Among 8 crystals with the rock-salt structure, a crystal is sought whose maximum zone-centre phonon frequency without LO shift lies within 10.0 cm⁻¹ of 169.4 cm⁻¹. The maximum zone-centre phonon frequency without LO shift is obtained candidate by candidate from PW91 calculations in SIESTA 5.4.2.

For each candidate, the bulk modulus has been determined in earlier calculations. These values are as follows.

```json
[
  {"candidate": "ZrSi", "bulk modulus (GPa)": 115.31},
  {"candidate": "HfN", "bulk modulus (GPa)": 273.86},
  {"candidate": "NbC", "bulk modulus (GPa)": 301.00},
  {"candidate": "ZrN", "bulk modulus (GPa)": 252.73},
  {"candidate": "GaAs", "bulk modulus (GPa)": 72.59},
  {"candidate": "ZrAs", "bulk modulus (GPa)": 122.73},
  {"candidate": "TiN", "bulk modulus (GPa)": 278.01},
  {"candidate": "AlAs", "bulk modulus (GPa)": 82.50}
]
```

Within crystals with the rock-salt structure, earlier results suggest that the maximum zone-centre phonon frequency without LO shift is mostly higher where the bulk modulus is higher. The candidates are chosen with this in mind. The search started from NbC, for which the calculated maximum zone-centre phonon frequency without LO shift is 519.2 cm⁻¹. Because the result is too high, a candidate with a lower bulk modulus followed, namely AlAs with 82.50 GPa. The calculated value is 175.2 cm⁻¹. This identifies the crystal sought, and no further candidates need to be examined.